This part records a search among 11 crystals of space group P4/mmm for a band gap of 4.949 eV, within 0.100 eV. Each candidate was calculated on its own with HSE06@PBE in GPAW 26.7.0. All structures come from an earlier relaxation with r2SCAN, and I used them as they were.

Here are the candidates with their mean atomic mass, which I had before the search.

| candidate | mean atomic mass (u) |
|---|---|
| CsN3 | 43.73 |
| In2ICl | 98.00 |
| MgZrAl2O6 | 26.55 |
| Ba4SrSn5O15 | 58.82 |
| CaTaNO2 | 53.41 |
| CaZnF4 | 30.24 |
| Cs2SnPbBr6 | 107.12 |
| SrZrAl2O6 | 32.88 |
| CaZrAl2O6 | 28.13 |
| Cd2AgCCl | 76.03 |
| BaCaSn2O6 | 51.08 |

Earlier results show that, among crystals of space group P4/mmm, a higher mean atomic mass mostly goes with a smaller band gap. This guided which candidate I tried next.

I started with Cs2SnPbBr6, whose band gap came out as 1.448 eV. The value lies below the target, so I went on to CsN3, whose mean atomic mass is lower (43.73 u). It gave 4.899 eV. Since this result is within the tolerance, I stopped here. This is the crystal the search was for.